We determine, with PET-OMAD-S calculations in UPET, the share of Mg replaced by Zn that brings the formation energy of Mg2SeS (I-42d) to -1.0356 eV/atom within 0.0300 eV/atom. The available settings are limited to 0, 25, 50, 75 and 100 %.

We start at 25 %, which gives -1.1625 eV/atom.

The value is below the target. Since a single run gives no direction, a second run follows at 0 %, with -1.3129 eV/atom.

A straight line through the two latest runs meets the target at roughly 46 %. The next run is therefore at 50 %, the nearest available setting, giving -1.0199 eV/atom.

This run is within the tolerance, and the search concludes after three runs.